Question: at which pressure does the shortest interatomic distance of GaP (zinc blende) reach 2.390 Å, within 0.002 Å? Calculations with PBE in the unnamed code answer it. Runs are possible only at -2, -1, 0, 0.9, 2.1, 4.5, 9, 15, 22.5 and 30 GPa.

The first run, at 0 GPa, gives 2.384 Å. With the value too low, the search turns to -2 GPa, because pressure usually brings the atoms closer together. The run gives 2.406 Å. By a straight line through the two latest runs, the target falls at about -0.55 GPa. The closest setting, -1 GPa, yields 2.395 Å. The search ends without a match. The target of 2.390 Å lies between the results for -1 GPa and 0 GPa, two neighbouring settings, yet both miss by more than the tolerance. -1 GPa comes closest and gives 2.395 Å. Linear interpolation puts the target at about -0.55 GPa.